This search looks for the share of Ni replaced by Al that brings the lattice parameter c of NiPd (R-3m) to 12.416 Å. A deviation of up to 0.003 Å is accepted. All runs use LDA in VASP. Only the settings 0, 6.25, 12.5 and 25 % were available for the runs.

The first run, at 25 %, gives 12.443 Å. Since the first setting lies at one end of the range, a result that is too high leaves only one side open. The search moves to 6.25 %. This run gives 12.388 Å. The last two runs suggest, on a straight line, a setting of about 15.8 %. The closest available choice is 12.5 %, which gives 12.415 Å. This value meets the target of 12.416 Å within the tolerance. The search is complete.

All runs are collected in the following table. They appear in the order in which they were carried out.

```
share replaced (%)	c (Å)
25	12.443
6.25	12.388
12.5	12.415
```